Thickness of a film with (11-20) faces and the ionisation energy of GaAlAs2 (P3m1)

Target: an ionisation energy of 5.47 eV ± 0.02 eV for GaAlAs2 (P3m1), by adjusting the thickness of a film with (11-20) faces. Calculations: r2SCAN, GPAW. Only the settings 4, 8, 12 and 16 Å are available for runs.

The search begins at 4 Å, with a result of 5.87 eV. 12 Å is tried next and gives 5.48 eV. It was the only direction left, because the first run used an extreme setting and its value was too high. This matches the target of 5.47 eV within tolerance. The search stops after two runs.